Using PBE+D3(BJ) in GPAW, we look for the biaxial strain in the (010) plane at which the volume per atom of NiSbTe4 (P2/m) equals 26.238 Å³ to within 0.050 Å³. Keep in mind that calculations are available only at -1.6, -0.8, 0, +0.8 and +1.6 %, so the answer has to be one of these settings.

A first run at -1.6 % gives 25.218 Å³. So far the result is too low. Recall that stretching a crystal usually gives it more volume. Following that, we try 0 % next and obtain 25.717 Å³. From the last two runs, a linear estimate gives roughly +1.67 %. The closest available choice is +1.6 %, where we find 26.232 Å³. That is within the tolerance, which ends the search after three runs.